The aim was a mean nearest-neighbour distance of 2.402 Å for CoNiPd2Ge4 (Pm), with a tolerance of 0.001 Å, reached by varying the biaxial strain in the (001) plane. All runs were done in VASP at the PBEsol level. Runs were available for -1, 0, +1 and +2 %, and only for these.

The first run, at 0 %, gave 2.394 Å.

+2 % was run next and gave 2.402 Å. It lay on the side indicated by physics, since stretching a crystal usually moves its atoms apart and the value so far had been too low.

With this the target of 2.402 Å was met within the tolerance, and the search stopped.